Finding the strain along [11-20] under uniaxial stress at which ScTaTe2Se2 (P3m1) has the desired transverse strain

Calculations with PBE+D3(BJ), run in GPAW 26.7.0, are used to find the strain along [11-20] under uniaxial stress that gives ScTaTe2Se2 (P3m1) a transverse strain of 0.563 % within 0.060 %. Only the settings -2, -1, +1 and +2 % are available for runs.

The initial run at -1 % gives a value of 0.260 %. As a crystal that is stretched in one direction usually shrinks across it, and the present result is too low, the setting -2 % lies on the appropriate side. Its run gives 0.532 %. This is within the tolerance, and the search ends here.